Here the question is which of 13 crystals that contain indium reaches an effective electron mass of 0.46 mₑ, within 0.01 mₑ. We answer it by calculating one candidate after another with r2SCAN in VASP. For each candidate, earlier calculations already provide the minimum direct gap. The following table summarises these values.

| candidate | minimum direct gap (eV) |
|---|---|
| InI (Cmcm) | 1.616 |
| Y2Sc2InN5 (R3m) | 1.688 |
| Al3InSb3As (Cm) | 0.720 |
| InB4Sb4P (I-4) | 1.374 |
| InTlB2O6 (R-3) | 2.762 |
| ScIn5N6 (P-4m2) | 0.488 |
| GaIn5P6 (P3m1) | 0.834 |
| In3BN4 (R-3m) | 0.831 |
| ZnInAsTe (R3m) | 0.614 |
| GaIn5P6 (P-4m2) | 1.112 |
| InF3 (R-3c) | 5.108 |
| ScGa2InS6 (P-3m1) | 0.421 |
| ScIn2BN4 (C2/m) | 0.636 |

Among crystals that contain indium, a larger minimum direct gap mostly goes with a larger effective electron mass, as earlier results show. The search uses this to pick candidates.

1. We begin with ScIn5N6 and obtain 0.09 mₑ.
2. To raise the result, the next candidate is InTlB2O6, whose minimum direct gap of 2.762 eV is larger. It gives 0.46 mₑ.

This meets the target of 0.46 mₑ, so this crystal is the one sought.